Problem: at which biaxial strain in the (11-20) plane does the minimum direct gap of Ga5InN6 (R3) reach 1.13 eV, within 0.01 eV? We answer this with calculations using PBE in Quantum ESPRESSO 7.5. The allowed settings are -0.8, 0, +0.8 and +1.6 %, and no others.

The first run is at 0 %. It gives 1.24 eV.

This is too high. One run alone does not tell us which way to go, so we try +1.6 %. It gives 1.01 eV.

The linear estimate is +0.77 %. Of the available settings, +0.8 % is nearest. It yields 1.13 eV.

The result agrees with the target 1.13 eV within the tolerance. We stop after three runs.